## Screening crystals of three elements for a target mean nearest-neighbour distance

Out of 14 crystals of three elements, one is sought whose mean nearest-neighbour distance equals 3.1154 Å within 0.0500 Å. The mean nearest-neighbour distance is computed candidate by candidate with PET-OMAD-S in UPET 0.3.1. For each candidate the mean atomic mass is known in advance, as listed below.

```
candidate             mean atomic mass (u)
TiCdSb2 (R3m)                          101
Ti2NiMo3 (P3m1)                         74
GaIn3P4 (I422)                          67
MgAg6Cl8 (Fm-3m)                        64
Ga3In2N5 (R3m)                          51
Al3GaO6 (Cm)                            25
InSbTe2 (R-3m)                         123
BaLiBi (P6_3/mmc)                      118
TiTaRu2 (P4/mmm)                       108
GePb4C3 (P-4m2)                        117
ZrHfSi2 (Pmmm)                          81
Cs2ClF (P4/mmm)                         80
ZrSi3Ge4 (Pmm2)                         58
LiMgN (half-Heusler)                    15
```

Earlier work on crystals of three elements links the mean atomic mass to the mean nearest-neighbour distance. Where the mean atomic mass is higher, the mean nearest-neighbour distance is mostly larger as well. This guides the selection.

1. TiTaRu2 is calculated first. The result is 2.6646 Å.
2. The result is below the target. Moving to a higher mean atomic mass leads to InSbTe2, whose mean atomic mass is 123 u. The calculation gives 3.1092 Å.

This is the crystal that was looked for. No further candidate needs to be examined.